Determination of the strain along [1-100] under uniaxial stress at which Cs2MnNiI6 (P-3m1) attains a specified density

Calculations with PBE in VASP are carried out at several values of the strain along [1-100] under uniaxial stress until the density of Cs2MnNiI6 (P-3m1) lies within 0.004 g/cm³ of 4.696 g/cm³. The available runs are limited to the settings -3.6, -2.4, -1.2 and 0 %.

The search begins at 0 %, which gives 4.637 g/cm³. The last value was too low, and stretching a crystal usually lowers its density. Accordingly, -1.2 % is tried next and yields 4.668 g/cm³. Drawing a straight line through the two latest results gives roughly -2.3 %. The run is made at -2.4 %, the nearest available, and returns 4.696 g/cm³. The result meets the target within the tolerance, and the search stops here, after three runs.

The runs described above are listed below in the order in which they were carried out.

| strain (%) | density (g/cm³) |
|---|---|
| 0 | 4.637 |
| -1.2 | 4.668 |
| -2.4 | 4.696 |